Search for a target electron affinity among films with (11-20) faces that contain arsenic

The aim is to find, among 12 films with (11-20) faces that contain arsenic, a crystal whose electron affinity equals 3.96 eV to within 0.03 eV. Candidates are evaluated successively by PBE calculations with VASP 6.6.1.

For each candidate, the band gap has been determined in earlier calculations. These values are collected below.

```
candidate            crystal structure                    film  band gap (eV)
GaInBiAs(11-20)                    R3m                   4.5 Å            1.0
In4SbAs3(11-20)                   P3m1                   6.7 Å            0.9
Al2Ga3Sb3As2(11-20)                R3m                   4.3 Å            1.3
AlGaSbAs(11-20)                    R3m                  10.6 Å            0.6
Al2BiAs(11-20)                     R3m                   4.3 Å            1.6
AlIn4Sb3As2(11-20)                 R3m                   9.0 Å            0.8
SrZn2As2(11-20)                  P-3m1                   4.3 Å            1.3
Ga5AsP4(11-20)                     R3m                   5.9 Å            0.5
Al3B3AsN5(11-20)                     –  9 Å, As at the surface            1.5
Al3Sb2As(11-20)                   P3m1                   8.6 Å            0.9
Ga2InAs3(11-20)                   P3m1                   8.3 Å            1.0
Ga3AsPN(11-20)                    P3m1                   3.7 Å            2.2
```

As earlier results for films with (11-20) faces that contain arsenic show, candidates whose band gap is larger usually have an electron affinity that is smaller. The search is steered by this trend. We begin with Ga3AsPN(11-20), for which the electron affinity comes out as 3.43 eV. With the result too low, Al2BiAs(11-20) is selected for its smaller band gap (1.6 eV). Its calculated value is 3.51 eV. The result being too low, the search proceeds to Al2Ga3Sb3As2(11-20), whose band gap of 1.3 eV is smaller. It returns 3.78 eV. The value lies below the target. The next candidate, GaInBiAs(11-20), has a smaller band gap of 1.0 eV and gives 3.69 eV. The result for GaInBiAs(11-20) moved away from the target, contrary to the rule of thumb, indicating that the band gap is not the only factor. The search continues. With the result too low, AlIn4Sb3As2(11-20) is selected for its smaller band gap (0.8 eV). Its calculated value is 3.98 eV. This crystal is therefore the one sought, and the search ends after five runs.